An ionisation energy of 8.441 eV, to within 0.200 eV, is wanted from among 15 films with (010) faces. The ionisation energy is worked out in VASP with HSE06, one crystal at a time. The structures used here were relaxed in advance at the PBE level.

Values of band gap for the candidates come from earlier calculations and are given below.

```
candidate          crystal structure                    film  band gap (eV)
Ga3SbP2(010)                    Imm2                  12.2 Å           1.14
Ge5Te4S(010)                      Cm                   8.3 Å           1.26
TiSiO4(010)                     Cmmm                  15.9 Å           2.41
Sb4Te3Se3(010)                  C2/m                   8.3 Å           1.47
Ge2TeS(010)                       Cm                   8.1 Å           1.49
ScAlGaN3(010)                   Imm2                   8.8 Å           3.19
Lu2YSc3In3N9(010)                  –  7 Å, Lu at the surface           2.26
La2YSc2InN6(010)                   –  7 Å, La at the surface           1.08
AlGa2Sb2As(010)                 Imm2                   6.4 Å           0.60
GaIn2Sb2As(010)                 Imm2                  13.5 Å           0.54
SnS(010)                        Pnma                   8.1 Å           1.62
HfTiO4(010)                   P2_1/m                   7.3 Å           5.04
Al2Ga2InAs5(010)                  Cm                   4.1 Å           2.39
Al2GaAs2P(010)                  Imm2                  12.0 Å           1.78
Cd5Te3Se2(010)                    Cm                   9.1 Å           2.13
```

For films with (010) faces, earlier results link a larger band gap with a higher ionisation energy in most cases. That trend steers the choice of candidate.

Starting with ScAlGaN3(010), the result is 5.110 eV.

Too low. The next candidate should have a larger band gap, so HfTiO4(010) (5.04 eV) is tried. It gives 8.451 eV.

This is the crystal that was looked for, so the search ends here.